This part of the data set looks for a crystal among 9 crystals of two elements whose density is 14.308 g/cm³, to within 0.100 g/cm³. Candidates are calculated one after the other with PBEsol in GPAW. The following table lists the candidates together with their mean atomic masses, which were available beforehand.

```
candidate,mean atomic mass (u)
AgSb (NiAs type),114.8
Nb3Se4 (P6_3/m),84.9
Pt3Si2 (Cmcm),128.3
NbMo3 (P4/mmm),95.2
Zn2Ag (I4/mcm),79.5
SbO2 (P4_2/mnm),51.3
CdP4 (P4_12_12),47.3
CuAg (R-3m),85.7
Cd3As2 (Pn-3m),97.4
```

In earlier results for crystals of two elements, a higher density mostly appears together with a higher mean atomic mass, and the search used this relation to decide which candidates to calculate.

The search begins with AgSb, and the calculation gives 8.323 g/cm³. Being below the target, this calls for a higher mean atomic mass. The next candidate is therefore Pt3Si2, whose mean atomic mass of 128.3 u leads to 14.312 g/cm³. With this the search ended, since this crystal meets the target of 14.308 g/cm³, after two runs in total.